### Finding the biaxial strain in the (010) plane that gives TiSnPb2O6 (Pmm2) the wanted volume per atom

I need the biaxial strain in the (010) plane at which TiSnPb2O6 (Pmm2) has a volume per atom of 13.827 Å³, with a tolerance of 0.010 Å³. To find it I ran MACE-MPA-0 calculations in MACE 0.3.16 at several settings. I can run the calculation at 0, +0.5, +1 and +1.5 % and at no other setting.

The first run, at +1 %, gives 13.911 Å³.

It is known that stretching a crystal usually gives it more volume. The value I have is too high, so I stepped to 0 % on the appropriate side and obtained 13.732 Å³.

From the last two runs, a linear estimate points to about +0.53 %, so I chose +0.5 % as the nearest available setting. It gives 13.821 Å³.

This is close enough to the target of 13.827 Å³, and the search ends after three runs.

For reference, I have collected all runs in the table that follows, in the order in which they were made.

```
strain (%),volume per atom (Å³)
1,13.911
0,13.732
0.5,13.821
```